Which of 10 crystals that contain manganese has a density of states near the Fermi level of 0.305 states/eV per atom, to within 0.040 states/eV per atom? The density of states near the Fermi level is calculated with rSCAN in VASP, one candidate at a time. The structures used here were relaxed in advance at the LDA level. Each candidate's mean atomic mass is known beforehand. The values are as follows.

| candidate | structure | mean atomic mass (u) |
|---|---|---|
| ScMn2CrN | P4/mmm | 44 |
| MnFe3 | Cmmm | 56 |
| Mn2CrAlN | P4/mmm | 41 |
| MnFe3 | P4/mmm | 56 |
| MnFe2Co2 | I4mm | 57 |
| Mn4N | P-43m | 47 |
| MnGa2Co | Heusler | 63 |
| MnCrGa2 | Heusler | 62 |
| MnHgTeSe | R-3m | 116 |
| MnCdTeSe | R-3m | 93 |

In earlier results for crystals that contain manganese, the density of states near the Fermi level was mostly lower where the mean atomic mass was higher. This rule, limited to crystals that contain manganese, informs the selection. The search starts with Mn4N, whose density of states near the Fermi level comes out at 1.156 states/eV per atom. Since the value is too high, MnCdTeSe is chosen for its higher mean atomic mass of 93 u. Its result is 0.427 states/eV per atom. That is too high, so next comes a crystal with a higher mean atomic mass: MnHgTeSe, at 116 u. It gives 0.314 states/eV per atom. This is the crystal in question, and the search ends.